Which of the crystals that contain germanium has the minimum direct gap I am after

Using PBEsol in GPAW, I compute the minimum direct gap of one candidate after another among 12 crystals that contain germanium until one is at 0.9 eV to within 0.1 eV. The crystal structures had been relaxed with PBE before these calculations.

The table below gives the mean atomic mass of each candidate, which I already had.

```
candidate	mean atomic mass (u)
ZrGeO3 (Amm2)	42.4
SiGe4PbN8 (C2/m)	45.6
SiGeN2O (Cc)	28.9
Si7GeC8 (P3m1)	22.8
SiGeO4 (I-4)	27.5
GeSn3O8 (Cmmm)	46.4
Ge4Te2SeS (P2/m)	82.1
HfGeO4 (Pmmm)	52.5
TiGeO4 (P-42_1m)	30.7
SiGeSn2O8 (R3m)	38.8
GeSnO4 (I4_1/a)	42.6
GeO2 (Pbcn)	34.9
```

For crystals that contain germanium, earlier results suggest that when the mean atomic mass is higher, the minimum direct gap is mostly smaller. That guides my next pick.

Candidate 1 is Ge4Te2SeS. Result: 0.2 eV.

To bring the value up I chose HfGeO4, whose mean atomic mass of 52.5 u is lower. Its result is 0.9 eV.

That matches 0.9 eV within tolerance, so I have my crystal.